## Finding the pressure at which Ba2ZrTiO6 (P4/mmm) attains a chosen lattice parameter a

I sought the pressure at which the lattice parameter a of Ba2ZrTiO6 (P4/mmm) reaches 4.07 Å within 0.01 Å, using PBEsol calculations in VASP. Calculations can be carried out only at the following settings: 0, 4, 8, 12 and 16 GPa.

I started the search at 12 GPa, which gave 4.02 Å. The value obtained so far was too low. Since pressure usually shortens the lattice parameters, I chose 8 GPa as the next setting, which gave 4.05 Å.

From a linear estimate through the last two points, the target should lie at roughly 5.3 GPa. I chose 4 GPa as the nearest available setting, which gave 4.07 Å. This is close enough to 4.07 Å to fall within the tolerance, so no further runs were needed.